Which of 15 crystals that contain magnesium has a shear modulus of 98.9 GPa, within 3.0 GPa? The shear modulus is calculated with SevenNet-l3i5 in SevenNet 0.13.0, one candidate at a time. The table below lists the candidates together with their volume per atom, as obtained in earlier calculations.

```
candidate	structure	volume per atom (Å³)
Mg3Cd3SeS5	P3m1	25.29
Mg2Hg3S5	Imm2	25.49
MgZn3F8	Immm	11.99
MgO	rock salt	9.63
Mg2Zn2SeS3	P3m1	22.56
Mg2Al3InO8	R-3m	10.62
MgZnCdS3	P3m1	23.08
Mg2GeSnS6	R3	20.46
MgCo4Ge	P-6m2	12.04
MgZnCdO3	P-3m1	11.10
MgCd2Hg3Se6	P3m1	29.95
Mg2SiSnN4	C2	12.51
SrMg2CO	P3m1	16.00
MgZnCdO3	P1	13.77
MgPbSeS	P4/mmm	24.62
```

Earlier results for crystals that contain magnesium show that those with a larger volume per atom mostly have a lower shear modulus, and this guides the choice among the candidates.

Beginning with MgPbSeS, the shear modulus is found to be 29.7 GPa. Too low, then. Moving to a smaller volume per atom leads to MgO (9.63 Å³), for which the calculation returns 99.5 GPa. This crystal is therefore the one sought, and the search ends here.